A screen of crystals of four elements for a chosen formation energy

Which of 13 crystals of four elements has a formation energy of -1.266 eV/atom, within 0.100 eV/atom? Candidates were calculated one after another with PBE in Quantum ESPRESSO. The table below lists the known mean atomic mass of each candidate.

```
candidate   structure  mean atomic mass (u)
ZrWMoC2           R3m                  79.0
ZrSnPb2O6        P4mm                  72.0
HfTi2GeO8        P422                  39.6
ZrHfTa2O8       P-4m2                  63.3
Pb3TeSeS         P3m1                 143.4
Cs2ZrAsP         Immm                  92.6
NaLaTi2O6       I-42m                  35.4
CoNiSi2Bi2        R3m                  98.6
CoW3Si6Ge2       C2/m                  77.0
LaY2TiO6         P3m1                  46.1
Fe2CoRhN       P4/mmm                  57.5
SrAlInS4         Ama2                  51.1
NaRu2BiO6          R3                  53.0
```

The choice of the next candidate was based on earlier results for crystals of four elements, in which a higher mean atomic mass mostly accompanies a higher formation energy.

For CoW3Si6Ge2, the first candidate, the calculated formation energy is -0.116 eV/atom. Next, SrAlInS4 was chosen for its lower mean atomic mass of 51.1 u, since the previous value was too high. It yields -1.257 eV/atom. The search among crystals stopped here, with the sought crystal identified after two runs.